This exercise finds the pressure giving CsLuMn2O6 (P-6m2) a lattice parameter c of 4.8177 Å, within 0.0070 Å. All runs are MACE-MPA-0 calculations in MACE 0.3.16. Only the settings 0, 1.5, 3 and 6 GPa are available for runs.

At 0 GPa, the first calculation yields 4.8775 Å. So far the result is too high. We know that pressure usually shortens the lattice parameters. This points to 1.5 GPa as the next setting, which gives 4.8561 Å.

The linear estimate from the last two runs is about 4.2 GPa. We use the closest setting, 3 GPa, and get 4.8370 Å. The step helped but was too small. At 6 GPa the result is 4.8029 Å. Between the neighbouring settings 3 GPa and 6 GPa the result passes the target of 4.8177 Å, yet neither falls within the tolerance. The closer one is 6 GPa, at 4.8029 Å. By linear interpolation the target would be reached at about 4.7 GPa.